Candidates from 13 crystals of three elements are calculated one by one with PBE in VASP until one has a maximum zone-centre phonon frequency without LO shift of 311.11 cm⁻¹ within 20.00 cm⁻¹.

Previously calculated mean nearest-neighbour distances of the candidates are given in the table below.

| candidate | structure | mean nearest-neighbour distance (Å) |
|---|---|---|
| AlFe2Co3 | P4/mmm | 2.45 |
| ZrHfN2 | P4/mmm | 2.28 |
| TiAlRh2 | P4/mmm | 2.65 |
| YAuO2 | P6_3/mmc | 2.10 |
| TiNbSi2 | P4/mmm | 2.56 |
| YInO3 | R32 | 2.20 |
| Al3NiCu | P3m1 | 2.45 |
| HfGeN2 | R-3m | 2.28 |
| MgAlAg2 | Heusler | 2.82 |
| GaBiO3 | R-3c | 2.08 |
| CuAgBr2 | P3m1 | 2.53 |
| Sc5InN6 | C2/m | 2.24 |
| Al2Ga3As5 | R3m | 2.48 |

Previous results for crystals of three elements link a larger mean nearest-neighbour distance mostly to a lower maximum zone-centre phonon frequency without LO shift, and the choice is based on this.

For the first candidate, HfGeN2, the maximum zone-centre phonon frequency without LO shift is 555.35 cm⁻¹. Being too high, the result calls for a larger mean nearest-neighbour distance. TiAlRh2, with 2.65 Å, gives 301.48 cm⁻¹. This result is within tolerance of the target, so this is the crystal sought.